A crystal with a given minimum direct gap among crystals of four elements

We search 12 crystals of four elements for a minimum direct gap of 2.837 eV, within 0.100 eV. Each candidate is calculated in turn with revTPSS in VASP 6.6.1. Earlier calculations give the volume per atom for each candidate. These values are listed below.

```
candidate           volume per atom (Å³)
Sc3Ga3WO12 (R3)                    10.99
LaLu2YO6 (Pm)                      13.28
LaAl2BiO6 (P-3m1)                  13.31
AlGa2InO6 (R3)                     10.28
Hf2SiGeO8 (Imm2)                   10.70
Al3Ga3WO12 (R3)                     9.64
Li2HfTeO6 (R3)                     10.64
HgPb4Te4Se (R3m)                   31.78
Y2AlIn3N6 (Cm)                     12.83
Ga2CuPS2 (I-4m2)                   19.27
LaBi2ClO4 (P4/mmm)                 17.70
Y2ScAlN4 (P-42m)                   15.20
```

For crystals of four elements, a larger volume per atom mostly goes with a smaller minimum direct gap. The choice of candidate follows this.

1. Y2ScAlN4 is calculated first. The minimum direct gap is 0.812 eV.
2. Too low. Next is Al3Ga3WO12, whose volume per atom is smaller at 9.64 Å³. The result is 3.086 eV.
3. From a straight line through the last two points, the target lies near a volume per atom of 10.25 Å³. We take AlGa2InO6, at 10.28 Å³, and get 2.815 eV.

That is within the tolerance, so this crystal is the one sought. The search took three runs.